Finding the biaxial strain in the (100) plane at which Sc2AlGa (Cmmm) reaches a given density

Aim: find the biaxial strain in the (100) plane at which Sc2AlGa (Cmmm) has a density of 3.96 g/cm³ (tolerance 0.01 g/cm³). Method: PBE, run in VASP. Calculations are limited to the settings 0, +0.8, +1.6 and +2.4 %.

The first calculation, at +2.4 %, comes out at 3.93 g/cm³. As the value is too low and stretching a crystal usually lowers its density, the search moves to +1.6 %. This gives 3.96 g/cm³. This is close enough to 3.96 g/cm³, so the search ends here, after two runs.